For Sr2SnO4 (I4/mmm), what biaxial strain in the (110) plane gives a band gap of 4.524 eV within 0.020 eV? Calculations with HSE06@PBE, done in GPAW, will tell us. The structures themselves come from an earlier relaxation with r2SCAN, not from the method used for the properties. Only a fixed set of settings is available for the runs, namely -1.6, -0.8, 0, +0.8 and +1.6 %.

A first run at 0 % returns 4.483 eV.

That is lower than we want. One run alone does not show which way the setting should change, so a second run follows at −1.6 %, giving 4.656 eV.

With the target between the values found at −1.6 % and 0 %, −0.8 % is a sensible next choice, as it lies between them. It yields 4.571 eV.

Here the search stops without success. Settings −0.8 % and 0 % sit next to each other, and their results fall on either side of 4.524 eV, but neither is close enough. The nearer one is 0 %, which gave 4.483 eV. Drawing a straight line between the two results puts the target at roughly −0.37 %.